Adjustment of the lattice parameter c of BaZr2PbO6 (Amm2) by pressure

At which pressure does the lattice parameter c of BaZr2PbO6 (Amm2) come to 5.87 Å, to within 0.01 Å? Calculations with PET-OMAD-S in UPET 0.3.1 are used to answer this. Calculations are available only at the following settings: 0, 3, 6, 9 and 12 GPa.

The search begins at 0 GPa, where the result is 5.95 Å. So far the result is too high. It is known that pressure usually shortens the lattice parameters. The search therefore moves to 3 GPa, which yields 5.90 Å. The straight line defined by the last two runs meets the target at approximately 4.8 GPa. The next run is therefore made at 6 GPa, the nearest available setting, giving 5.86 Å. This value meets the target of 5.87 Å within the tolerance, which concludes the search.